We have 10 crystals that contain phosphorus. We want one with a maximum zone-centre phonon frequency without LO shift of 445.05 cm⁻¹, give or take 10.00 cm⁻¹. Each candidate is calculated separately with MACE-MPA-0 in MACE. First, the known values. Earlier calculations give each candidate's volume per atom, as listed here.

```
candidate     structure  volume per atom (Å³)
ScNiP      half-Heusler                15.020
VGaP              P-62m                14.226
Hg3Sb2P4          P-43m                26.597
LaNiBP           P4/nmm                16.733
YPbPS            P4/mmm                24.814
GaIn6P7             R3m                25.932
LiPt4Bi2P        P4/mmm                24.905
MgNiPI             Pmm2                25.103
Al6GaP7             R3m                20.719
AlGa5P4N2            Cm                17.506
```

For crystals that contain phosphorus, a larger volume per atom mostly goes with a lower maximum zone-centre phonon frequency without LO shift. That is what earlier results show. So it guides which candidate we pick.

1. Take MgNiPI first. It gives 310.46 cm⁻¹.
2. Below target. We go to Al6GaP7, with its smaller volume per atom of 20.719 Å³, and get 449.27 cm⁻¹.

That is close enough to the target. This crystal is the one, and it took two runs to find.